Here I determine the strain along [1-100] under uniaxial stress at which Zn3CdSe3S (R3m) reaches a volume per atom of 23.21 Å³, within 0.02 Å³, by calculation with r2SCAN in VASP. I can only carry out calculations at -2, -1, 0, +1 and +2 % and at no other setting.

Starting at −1 %, I get 23.24 Å³. So far the value is too high. From physics, stretching a crystal usually gives it more volume. I therefore continue with −2 %, and the result is 23.15 Å³. No setting meets the tolerance. −2 % and −1 % are neighbours and bracket the target of 23.21 Å³, yet both miss it. I take −1 % as the closest, with 23.24 Å³, and note that linear interpolation puts the target at about −1.3 %.